Adjusting biaxial strain in the (10-10) plane to reach a chosen strain normal to the plane in WMoN2 (P3m1)

For WMoN2 (P3m1), I searched for the biaxial strain in the (10-10) plane that brings the strain normal to the plane to −3.390 % ± 0.400 %. All runs used PBE in CP2K. The available settings are limited to -3, -1.5, +1.5 and +3 %, and I have no runs at any other value.

I began with a run at +1.5 %, which gave −1.703 %. The last value was too high. Because a crystal that is stretched in a plane usually gets thinner across it, I chose +3 % for the next run, and it gave −3.252 %. The result lies within the tolerance of the target, so no further runs are needed.